## The density of states near the Fermi level of crystals that contain ruthenium compared with a target value

Sought: a crystal among 12 crystals that contain ruthenium whose density of states near the Fermi level is 1.12 states/eV per atom, within 0.04 states/eV per atom. The density of states near the Fermi level is obtained with optB86b-vdW in VASP 6.6.1, for one candidate at a time. Relaxation of the crystal structures had been carried out with PBEsol in advance. The candidates are listed below together with their known mean atomic mass.

| candidate | structure | mean atomic mass (u) |
|---|---|---|
| PtRu2 | R32 | 132.41 |
| Ru4SiGe | P-6m2 | 84.17 |
| TiCuRu2 | P4/mmm | 78.39 |
| ZrRu2N3 | P-3m1 | 55.90 |
| Co2NiRu3 | P-3m1 | 79.96 |
| Al3Ru2 | I4/mmm | 56.62 |
| SrZnRuO4 | I4mm | 45.44 |
| NiPd2RuGe4 | Pm | 82.89 |
| Sr2TiRuO6 | I4/m | 42.02 |
| TiInRu2 | P4/mmm | 91.21 |
| TiAlRu2 | P4/mmm | 69.25 |
| Sr2NbRuO6 | I4/m | 46.52 |

A trend known from earlier results for crystals that contain ruthenium was used: a higher mean atomic mass mostly goes with a higher density of states near the Fermi level.

For the first candidate, SrZnRuO4, a value of 0.47 states/eV per atom is found.

Since the value is too low, a candidate with a higher mean atomic mass is chosen. Ru4SiGe (84.17 u) gives 1.36 states/eV per atom.

A straight line through the last two results puts the target at a mean atomic mass of about 73.73 u. Of the remaining candidates, TiAlRu2 comes closest with 69.25 u, and it gives 0.61 states/eV per atom.

The straight line through the two latest results indicates a mean atomic mass of about 79.40 u. Among those left, Co2NiRu3, at 79.96 u, is nearest. It yields 1.35 states/eV per atom.

A straight line through the last two results puts the target at a mean atomic mass of about 76.63 u. Of the remaining candidates, TiCuRu2 comes closest (78.39 u), and it gives 1.13 states/eV per atom.

The target of 1.12 states/eV per atom is matched within the tolerance by this crystal, and the search was closed after five runs.